Which of 12 crystals that contain tin has a longitudinal speed of sound of 4.243 km/s, within 0.090 km/s? The longitudinal speed of sound was calculated for one candidate at a time with PET-OMat-S in UPET.

Earlier calculations provide the mean nearest-neighbour distance for every candidate, as given in the following table.

```
candidate	structure	mean nearest-neighbour distance (Å)
NiCuAu2Sn2	Immm	2.70
CsSnI2Br	P4/mmm	3.30
SnC	rock salt	2.39
TiSnSe2S2	Cm	2.50
InCu2Sn	P-6m2	2.62
SiGe4Sn3	P-43m	2.56
Mg3Sn2PbSe6	C2/m	2.85
Ag2AuPdSn2	P4/nmm	2.80
InAgSn	Cm	3.10
Si5Ge8Sn3	Cm	2.47
Cu5PdSn2	Pmm2	2.66
Al6AuSn	P4/mmm	2.87
```

For crystals that contain tin, earlier results indicate that the longitudinal speed of sound is mostly lower where the mean nearest-neighbour distance is larger. The choice of candidates follows this tendency. The search begins with Al6AuSn, which gives 3.984 km/s. The value lies below the target. Ag2AuPdSn2, whose mean nearest-neighbour distance is smaller at 2.80 Å, is therefore calculated next and gives 3.105 km/s. With Ag2AuPdSn2, the result departed from the target despite the rule of thumb. Other factors besides the mean nearest-neighbour distance evidently play a part, and the search goes on. To raise the result, a candidate with a smaller mean nearest-neighbour distance is needed. Si5Ge8Sn3, at 2.47 Å, gives 4.958 km/s. The last two results define a straight line. It reaches the target at a mean nearest-neighbour distance of about 2.60 Å. Among those left, InCu2Sn is closest, at 2.62 Å, and gives 3.583 km/s. Linear estimate from the last two points: target at a mean nearest-neighbour distance of about 2.55 Å. Closest remaining candidate: SiGe4Sn3, at 2.56 Å. Result: 4.248 km/s. The result falls within the tolerance, so this crystal is the one that was looked for, and the search ends after five runs.